The question is which of 10 crystals of space group C2 that contain nitrogen has a density of 5.8 g/cm³, within 0.2 g/cm³. We calculate the density one candidate at a time with PBEsol in VASP 6.6.1.

We already have the mean atomic mass for all candidates, as shown in the table.

```
candidate     mean atomic mass (u)
ZrHf2TiNb2N6                 63.83
ZrHfTi2Nb2N6                 52.94
Cu2BrN                       55.25
MgZn3C4N8                    23.78
Si3Pb3N8                     58.42
Ta2W2MoN5                    89.56
ZrHfN2                       74.43
HfSi3Pb2N8                   56.37
Fe2NCl                       40.29
InAlN2                       42.45
```

Earlier work on crystals of space group C2 that contain nitrogen gives a useful rule of thumb: higher mean atomic mass, mostly higher density. That is what steers the next pick.

We start with Ta2W2MoN5. Its density is 14.5 g/cm³. The result is above target, so a lower mean atomic mass is called for. InAlN2 has 42.45 u and comes out at 5.7 g/cm³. This is the crystal we were looking for, so the search stops after two runs.